The task is to find the pressure at which HfWO5 (I4mm) has a minimum direct gap of 1.81 eV, within 0.01 eV. I use PBE in CP2K 2026.2 for the calculations. You can choose among 0, 2.5, 5 and 10 GPa, since these are the settings at which runs can be done.

I begin with 0 GPa, which yields 1.59 eV. My first run already used a setting at one end of the range, and its value came out too low. That leaves only settings on one side, so I try 2.5 GPa next. It gives 1.64 eV.

The linear estimate from the last two runs is about 11.0 GPa. I use 10 GPa, the nearest available setting, which gives 1.81 eV. This is within the tolerance of the target, so I stop here after three runs.